Question: which of 13 crystals that contain titanium has a minimum direct gap of 0.699 eV, within 0.090 eV? We calculate the minimum direct gap with PBE in CP2K 2026.2, one candidate at a time. Earlier calculations give the formation energy for each candidate, as follows.

```
candidate   structure  formation energy (eV/atom)
TiSi2SnO8          Pm                       −2.28
Li2TiZnO4       P-6m2                       −2.18
Zr2HfTiO8        Pmm2                       −3.29
Hf3TiO8         P-4m2                       −3.39
BaCaTi2O6         R3m                       −3.09
Ba3Ti2SnO9         Cm                       −2.75
HfTi2SnO8          P2                       −2.73
ZrTi2O6          Immm                       −2.93
TiSiPb2O6       Fm-3m                       −2.07
TiPt2SnS8        C2/m                       −0.54
ZrHf2TiS8       I-42m                       −1.31
Zr2HfTiO8        Immm                       −3.32
TiSi3O8           R3m                       −2.70
```

Among crystals that contain titanium, a higher formation energy has mostly gone with a smaller minimum direct gap in earlier results, so the search uses that.

1. Starting with TiSi3O8, we get a minimum direct gap of 4.211 eV.
2. Too high, so we go to a higher formation energy: TiPt2SnS8 (−0.54 eV/atom), which gives 0.703 eV.

This is the crystal that was sought, with a value matching 0.699 eV.